**A search among crystals that contain barium for a given net spin moment per atom: progress report**

We are looking for a crystal among 12 crystals that contain barium whose net spin moment per atom is 0.20 μB, to within 0.01 μB. Each candidate is calculated with PBE in the unnamed plane-wave code, one after the other. Earlier calculations already give the density of states at the Fermi level for every candidate. These values are collected here.

```
candidate   structure  DOS at the Fermi level (states/eV per atom)
RbBaFe4As4       Cmmm                                         0.89
Ba2ZrMnO6      P4/mmm                                         0.12
BaCaRuO4         I4mm                                         0.51
Ba2MnSnO6      P4/mmm                                         0.15
Ba2TiRuO6      P4/mmm                                         0.37
BaCaMn2O6      P4/mmm                                         0.19
Ba2TiRuO6       Fm-3m                                         0.23
Ba2TiMnO6      P4/mmm                                         0.09
BaMnPbBi         Imm2                                         0.68
Ba2HfMnO6      P4/mmm                                         0.12
BaMnPbAs         Imm2                                         0.53
BaMnPbSb         Imm2                                         0.67
```

Within crystals that contain barium, earlier results link a higher density of states at the Fermi level to a smaller net spin moment per atom in most cases. This relation shapes the choice of candidates. For the first candidate, BaMnPbAs, the result is 0.00 μB. This falls short of the target. A candidate with a lower density of states at the Fermi level is needed, and Ba2TiRuO6 (Fm-3m), with a density of states at the Fermi level of 0.23 states/eV per atom, gives 0.20 μB. The result lies close enough to 0.20 μB, which makes this crystal the one we wanted. The search ended after two runs.